Using PBE in CP2K, we look for the pressure at which the volume per atom of LiGaCo2O4 (C2/m) equals 9.55 Å³ to within 0.08 Å³. Keep in mind that calculations are available only at 0, 4, 8 and 16 GPa, so the answer has to be one of these settings.

The first run, at 16 GPa, gives 8.41 Å³. So far the result is too low. Recall that pressure lowers the volume per atom. Following that, we try 4 GPa next and obtain 9.58 Å³. That is within the tolerance, which ends the search after two runs.